# Finding a crystal with a set density among crystals that contain cobalt

Among 11 crystals that contain cobalt, one with a density of 7.254 g/cm³ is sought. The tolerance is 0.100 g/cm³. Candidates are calculated one after another with PBEsol in GPAW. For every candidate, the mean atomic mass is already known. It is given in the table below.

```
candidate,mean atomic mass (u)
LaGa5Co (P4/mmm),78.07
CoAs (NiAs type),66.93
ZnCo (P6/mmm),62.16
Co3Ru (P-6m2),69.47
MnCo3Sn3Pb (R3),99.38
Nb2Co2SiGe (P-4m2),67.40
MnCo2Ni2Pt3 (P4mm),109.43
Zr2HfCo6Si6 (C2/m),58.87
Co2Sn3Pb (Fmm2),113.53
Co2Mo (P6_3/mmc),71.27
ScCoTe (half-Heusler),77.16
```

Among crystals that contain cobalt, a higher mean atomic mass mostly goes with a higher density. The search uses this to pick candidates.

Co2Sn3Pb is calculated first. It gives 10.307 g/cm³. The result is too high. So the search turns to a lower mean atomic mass. The choice is LaGa5Co, at 78.07 u. Its result is 7.160 g/cm³. The result matches the target of 7.254 g/cm³ within the tolerance. The search ends with this crystal.